Here 10 crystals of space group P4/nmm that contain nickel are checked one at a time for a basal-plane product of resistivity and mean free path of 7.425 ×10⁻¹⁶ Ω m², to within 0.800 ×10⁻¹⁶ Ω m², using PBEsol in VASP 6.6.1.

Here is the volume per atom of each candidate, from earlier calculations.

```json
[
  {"candidate": "InNiPd", "volume per atom (Å³)": 15.64},
  {"candidate": "NiRuGe", "volume per atom (Å³)": 12.84},
  {"candidate": "NiPd", "volume per atom (Å³)": 12.56},
  {"candidate": "VNiPd", "volume per atom (Å³)": 13.27},
  {"candidate": "TaNi", "volume per atom (Å³)": 14.07},
  {"candidate": "NiCu", "volume per atom (Å³)": 10.82},
  {"candidate": "NiPdGe", "volume per atom (Å³)": 13.29},
  {"candidate": "NiIrGe", "volume per atom (Å³)": 13.05},
  {"candidate": "NiPtGe", "volume per atom (Å³)": 13.42},
  {"candidate": "NiPdPb", "volume per atom (Å³)": 16.88}
]
```

Among crystals of space group P4/nmm that contain nickel, a larger volume per atom has mostly gone with a larger basal-plane product of resistivity and mean free path in earlier results. That guides the choice here.

For NiIrGe, the first candidate, the calculation gives 11.593 ×10⁻¹⁶ Ω m². The last result sits above the target. Next comes NiPd, with its smaller volume per atom of 12.56 Å³, and it gives 5.767 ×10⁻¹⁶ Ω m². By a linear estimate, the target needs a volume per atom of about 12.70 Å³. Among the remaining crystals, NiRuGe is closest at 12.84 Å³. Its result is 9.099 ×10⁻¹⁶ Ω m². After three runs, nothing fits. Judging from the results and the search rule, the volume per atom we need should lie between 12.56 Å³ and 12.84 Å³, and no candidate left to try has a value there. Nearest was NiPd, with 5.767 ×10⁻¹⁶ Ω m².